We look for the biaxial strain in the (0001) plane that brings the Fermi velocity of VMoN2 (P-3m1) to 4.578 ×10⁵ m/s, to within 0.040 ×10⁵ m/s, calculating with LDA in Elk 10.4.9. All structures used here had first been relaxed with PBEsol. The settings available for the runs were -3, -1.5, 0, +1.5 and +3 %, and no others.

Starting with 0 %, we get 5.002 ×10⁵ m/s. That is too high, and one run does not tell us which way to go, so a second run follows at -3 %. It gives 5.458 ×10⁵ m/s. From the last two runs, a linear estimate gives about +2.8 %. We take the nearest available setting, +3 %, and obtain 4.566 ×10⁵ m/s. With this result inside the tolerance, we can stop the search.